We want the share of O replaced by P at which RuWO4 (Cmmm) has a distance to the site's neighbours of 2.38 Å, give or take 0.02 Å. I used PBE in SIESTA to find it. The settings available to me are 0, 6.25, 12.5 and 25 %, and nothing in between.

Starting at 12.5 %, I got 2.26 Å.
The value is below the target. With a single run the direction is unclear, so I tried 0 %. That gives 2.01 Å.
That step went the wrong way. So I tried 25 %, on the other side. It gives 2.37 Å.
This is close enough to 2.38 Å. The search ends after three runs.